The static permittivity of Li2S (antifluorite) depends on the biaxial strain in the (110) plane. Which biaxial strain in the (110) plane gives 8.31, within 0.05? PBE calculations in VASP are used to find out. Runs are available only at 0, +1.2, +2.4 and +3.6 %.

The first run is at 0 %. It gives 7.73. The first run sat at an extreme setting and came out too low. That leaves settings on one side only. +2.4 % is next. It gives 8.30. That is close enough to 8.31. Search done after two runs.